Search over biaxial strain in the (010) plane for the target mean nearest-neighbour distance of Al3B5As8 (Cm)

For Al3B5As8 (Cm), the biaxial strain in the (010) plane is varied until the mean nearest-neighbour distance equals 2.080 Å within 0.002 Å. Each run is a PET-MAD-S 1.6 calculation in UPET 0.3.1. Only the settings -2, -1, 0, +1 and +2 % can be run.

Starting at 0 %, the calculation gives 2.069 Å.

Value so far: too low. Known behaviour: stretching a crystal usually moves its atoms apart. Next setting: +2 %, result 2.093 Å.

A straight line through the last two runs reaches the target at about +0.9 %. The nearest available setting is +1 %, which gives 2.081 Å.

This is within tolerance of the target, and the search ends.